## The volume per atom of crystals that contain iridium and the search for a match

The search covers 15 crystals that contain iridium. The goal is a volume per atom of 11.7 Å³, within 0.2 Å³. One by one, candidates get a PW91 calculation in VASP 6.6.1. One property is known from the start: the mean atomic mass. The table lists it for every candidate.

| candidate | mean atomic mass (u) |
|---|---|
| PtIr5W6 (Pmm2) | 188.27 |
| Nb3Ir (Pm-3n) | 117.73 |
| Nb6AlIr (Pm-3) | 97.08 |
| ZrIr3 (P6_3/mmc) | 166.97 |
| Mn3Ir (P6_3/mmc) | 89.26 |
| TaIr6SiGe (P-6) | 159.44 |
| IrSn2 (fluorite) | 143.21 |
| Co2Ir (I4/mmm) | 103.36 |
| PdIrGe (P6_3/mmc) | 123.76 |
| IrRuGe (P6_3/mmc) | 121.97 |
| Mn6PtIr (P-6m2) | 89.62 |
| IrMo (WC type) | 144.09 |
| Mn6NiIr (P-6m2) | 72.57 |
| Mn6AuIr (P-6m2) | 89.85 |
| PtIr (P4/mmm) | 193.65 |

A rule of thumb guides the next pick. In earlier results for crystals that contain iridium, those with a higher mean atomic mass mostly have a larger volume per atom.

First up is PtIr5W6, with a volume per atom of 15.3 Å³.

To bring the value down, we need a lower mean atomic mass. IrSn2 has 143.21 u and gives 22.3 Å³.

The result for IrSn2 moved away from the target, against the rule of thumb. So the mean atomic mass is not all that counts. The search goes on. To bring the value down, we need a lower mean atomic mass. Mn6NiIr has 72.57 u and gives 11.2 Å³.

A linear estimate puts the ideal mean atomic mass at about 75.75 u. Among those left, Mn3Ir is nearest with 89.26 u. It gives 11.7 Å³.

This crystal is the one that was sought, and the search stops.